**Searching among crystals that contain rubidium for a target band gap**

The task is to find, among 10 crystals that contain rubidium, a crystal whose band gap is 6.57 eV to within 0.20 eV. Candidates are computed one by one with HSE06@PBE in GPAW 26.7.0. Note for reference: the atomic positions and cells were relaxed with PBEsol before these calculations were run. We already have the mean atomic mass for all candidates. These values are listed here.

```json
[
  {"candidate": "Rb2TlSbCl6", "structure": "Fm-3m", "mean atomic mass (u)": 70.98},
  {"candidate": "RbBe2BO3F2", "structure": "R32", "mean atomic mass (u)": 22.26},
  {"candidate": "CsRbH2", "structure": "R-3m", "mean atomic mass (u)": 55.10},
  {"candidate": "RbK5Cl6", "structure": "C2/m", "mean atomic mass (u)": 41.14},
  {"candidate": "Rb2CaZnF6", "structure": "P4/mmm", "mean atomic mass (u)": 39.04},
  {"candidate": "CsRbZrI3Br3", "structure": "C2", "mean atomic mass (u)": 103.33},
  {"candidate": "Cs3RbCl4", "structure": "Im-3m", "mean atomic mass (u)": 78.25},
  {"candidate": "Rb2PdBr6", "structure": "Fm-3m", "mean atomic mass (u)": 84.09},
  {"candidate": "RbAlH4", "structure": "I-4m2", "mean atomic mass (u)": 19.41},
  {"candidate": "RbNaS", "structure": "P4/nmm", "mean atomic mass (u)": 46.84}
]
```

The choice is guided by what earlier results show for crystals that contain rubidium, namely that a higher mean atomic mass mostly comes with a smaller band gap. The search begins with Rb2PdBr6, which gives 1.40 eV. To bring the value up, we pick RbBe2BO3F2, whose mean atomic mass of 22.26 u is lower. This yields 7.92 eV. Fitting a straight line to the last two results gives a mean atomic mass of about 35.06 u for the target. The best match left is Rb2CaZnF6, with 39.04 u, and it gives 7.23 eV. A linear estimate based on the last two results suggests a mean atomic mass of about 55.09 u. We therefore calculate CsRbH2, whose mean atomic mass of 55.10 u is the nearest remaining, and find 3.38 eV. From a straight line through the last two results, the target should lie at a mean atomic mass of about 41.79 u. Among the remaining crystals, RbK5Cl6 is closest with 41.14 u. Its result is 6.54 eV. Since the result lies within the tolerance, this is the crystal sought and no further candidates need checking.